Dependence of the lattice parameter a of WMoSeS3 (P3m1) on pressure

This entry determines the pressure at which the lattice parameter a of WMoSeS3 (P3m1) reaches 3.1364 Å, within 0.0010 Å, using LDA calculations in Quantum ESPRESSO 7.5. The data cover the settings 0, 1, 2 and 3 GPa and no others.

At 1 GPa, the starting point, the result is 3.1445 Å. Given that pressure usually shortens the lattice parameters, and that the present result is too high, the search continues with 3 GPa. The value there is 3.1289 Å. Drawing a straight line through the two latest results puts the target near 2.0 GPa. At 2 GPa, the nearest setting, the result is 3.1366 Å. That result meets the target of 3.1364 Å within the tolerance, so no further runs are needed.